# Finding the biaxial strain in the (001) plane that gives SiO2 (rutile) the desired maximum zone-centre phonon frequency without LO shift

Calculations with r2SCAN in the unnamed plane-wave code were used to determine at which biaxial strain in the (001) plane the maximum zone-centre phonon frequency without LO shift of SiO2 (rutile) comes to 937 cm⁻¹, within 4 cm⁻¹. Runs are available at -2, -1, 0, +1 and +2 % and at no other settings, which means the setting in question can only be one of these.

The first run, at 0 %, gives 957 cm⁻¹.

Since the value is too high and one run cannot indicate the direction, a second calculation is carried out at +1 %, with a result of 938 cm⁻¹. Since the value is within the tolerance, the search ends at this run, having used two runs in total.